**Search among crystals of space group F-43m for a given density**

The question is which of 9 crystals of space group F-43m has a density of 5.9 g/cm³, within 0.2 g/cm³. The density is calculated for one candidate at a time with MACE-MPA-0 in MACE. Already known for all candidates, the mean atomic mass is listed below.

\begin{tabular}{lr}
\hline
candidate & mean atomic mass (u) \\
\hline
SnSiO4 & 35.13 \\
TiAlCuPt & 83.37 \\
LiPtRhBi & 128.48 \\
TiNi4PbO8 & 44.13 \\
Ag2PdSn & 110.22 \\
BaSrZrVO6 & 46.31 \\
Si5GeN8 & 23.22 \\
NaNbSnBiO6 & 53.96 \\
HfNbSnPbO6 & 69.33 \\
\hline
\end{tabular}

The choice draws on earlier results for crystals of space group F-43m: those with a higher mean atomic mass mostly show a higher density.

For SnSiO4, the first candidate, the density comes out as 2.5 g/cm³.

With the result too low, HfNbSnPbO6 is chosen for its higher mean atomic mass of 69.33 u. It yields 8.2 g/cm³.

Linear estimation from the last two results suggests a mean atomic mass of about 55.53 u. With 53.96 u, NaNbSnBiO6 is the nearest candidate left. It yields 5.9 g/cm³.

Here the search stops, since this crystal meets the target within the tolerance.